The aim is to find the share of Si replaced by Ge at which the density of Si5C7 (Cm) equals 3.934 g/cm³, within a tolerance of 0.100 g/cm³. The calculations use PBEsol in the unnamed code. The set of settings at which calculations were possible is limited to 0, 40, 60, 80 and 100 %.

At 100 %, the initial run yields 5.058 g/cm³.

A value that is too high at an extreme setting leaves only one direction open. Accordingly, 80 % was examined next, and it gave 4.709 g/cm³.

Drawing a straight line through the two most recent results suggests about 36 %. The run is therefore made at 40 %, the nearest available setting, and yields 3.872 g/cm³.

The target is thus reached within the tolerance, and the search ends here.